## Share of As replaced by P and the shear modulus of ScAs (rock salt)

This part of the data set records a search for the share of As replaced by P that brings the shear modulus of ScAs (rock salt) to 65.3 GPa, to within 0.5 GPa, using calculations with PBEsol in Quantum ESPRESSO. Calculations in this data set can be run only at 0, 25, 50, 75 and 100 %, and no intermediate settings are available.

The initial run is made at 0 % and gives 57.1 GPa.

The search began at one end of the settings, where the result turned out too low. Only one direction was left open after that, and the following run, at 25 %, gave 59.3 GPa.

According to a linear estimate based on the last two runs, the target is reached at about 93 %. The nearest available setting is 100 %, where the result is 66.7 GPa.

From a straight line through the previous two points, the target should lie at about 86 %. The run at 75 %, the closest setting available, returns 64.2 GPa.

No available setting gives a result within the tolerance of the target. The two neighbouring settings 75 % and 100 % bracket 65.3 GPa, and the closer of them, 75 %, gives 64.2 GPa. A straight line between their results would reach the target at about 86 %.